### Exercise: choosing among crystals that contain hafnium by maximum zone-centre phonon frequency without LO shift

Which of these 10 crystals that contain hafnium reaches a maximum zone-centre phonon frequency without LO shift of 212 cm⁻¹, within 20 cm⁻¹? Candidates are calculated singly with MACE-MPA-0 in MACE. The mean atomic mass of each candidate is already known:

```
candidate           mean atomic mass (u)
Zr2HfNbN4 (R3m)                     63.7
HfSi2GeO8 (Cmm2)                    36.3
HfTiO4 (I-4m2)                      48.4
HfB2 (P6/mmm)                       66.7
ZrHf3N4 (Pm-3m)                     85.3
HfNb2Pb3O9 (Cmmm)                   75.3
HfVSe4 (Pc)                         90.9
HfTi2RuO8 (C2/m)                    41.9
ZrHfTi2Se8 (Pm)                     83.1
Ca2HfNbO6 (P4/mmm)                  44.8
```

Use the trend found earlier for crystals that contain hafnium: a higher mean atomic mass mostly means a lower maximum zone-centre phonon frequency without LO shift.

Candidate 1 is HfTi2RuO8, which gives 711 cm⁻¹. Too high, so the next pick has a higher mean atomic mass: ZrHf3N4, 85.3 u, giving 476 cm⁻¹. The result is above the target, so we move to a higher mean atomic mass and take HfVSe4, at 90.9 u. Result: 202 cm⁻¹. Its value matches 212 cm⁻¹ within the tolerance, so this is the crystal looked for.